Here we search 10 crystals that contain cobalt for a net spin moment per atom outside the frozen 4f shells of 0.96 μB within 0.03 μB. We run PBE calculations in VASP 6.6.1, one candidate after the other.

The following table gives the volume per atom for each candidate, as obtained in earlier calculations.

```
candidate             volume per atom (Å³)
TmCoSi (Pnma)                         16.2
ErCo2Ge (Pnma)                        15.5
DyAl8Co4 (I4/mmm)                     14.3
TbCoRh4 (Cmcm)                        16.1
Tb2YCo13C2 (P6/mmm)                   12.6
ErFe2Co2B (Cmm2)                      12.5
NdCo4P12 (Im-3)                       14.0
TbCo2Sn2 (P4/nmm)                     19.3
ErCo6Ge2Sn4 (P6/mmm)                  15.4
ErFe4Co5Ge4 (I4/mcm)                  13.0
```

For crystals that contain cobalt, earlier results give a useful rule: the volume per atom and the net spin moment per atom outside the frozen 4f shells mostly move in opposite directions, so a larger volume per atom points to a smaller net spin moment per atom outside the frozen 4f shells. We let this guide the search.

For NdCo4P12, our first candidate, the calculation gives 0.00 μB. We fell short, so next comes ErFe2Co2B, whose volume per atom of 12.5 Å³ is smaller. Its result is 0.97 μB. So this crystal fits the target within the tolerance, and we stop here.